A crystal with a target maximum zone-centre phonon frequency without LO shift from a set of crystals of three elements

Target: a maximum zone-centre phonon frequency without LO shift of 417 cm⁻¹, within 20 cm⁻¹, among 12 crystals of three elements. Each candidate is calculated in turn with PBE in VASP. Earlier calculations give the bulk modulus of each candidate, listed below.

| candidate | bulk modulus (GPa) |
|---|---|
| TaSiC2 (P6_3mc) | 199 |
| Zn3CdSe4 (P3m1) | 53 |
| InAlSb2 (P3m1) | 42 |
| AlNi3C (Pm-3m) | 202 |
| CsNaF2 (R-3m) | 28 |
| Ru4SiGe3 (R3) | 182 |
| NaBeAs (half-Heusler) | 56 |
| MgZnSe2 (Cmmm) | 46 |
| TaNbP2 (Cm) | 196 |
| Si6GeSn (P-42m) | 75 |
| NaMnO2 (C2/m) | 83 |
| CsNaAu2 (P4/mmm) | 17 |

For crystals of three elements, earlier results show bulk moduli and maximum zone-centre phonon frequencies without LO shift rising together in most cases, and the choice of candidates follows this.

Ru4SiGe3 comes first and gives 395 cm⁻¹. This is too low, so a crystal with a higher bulk modulus is next: TaNbP2, at 196 GPa. It gives 416 cm⁻¹. With the target of 417 cm⁻¹ met within tolerance, this crystal ends the search. In total, two runs were made.